Using PBE in the unnamed code, we search for the shear strain ε_xy that gives Be2C (Fm-3m) a shortest interatomic distance of 1.870 Å, within 0.001 Å. The settings available for the runs were 0, +0.29, +0.57, +0.86, +1.14, +1.43, +1.71 and +2 %, and no others.

Starting with 0 %, we get 1.874 Å. With the first run at an extreme setting and its value too high, every remaining setting lies on one side of it. Of these, we take +0.86 % next, and it gives 1.862 Å.

Going by a straight line through the last two runs, the target lies at about +0.29 %. So the next run is at +0.29 %, the nearest possible setting, which gives 1.870 Å. That is close enough to the target of 1.870 Å, and the search stops after three runs.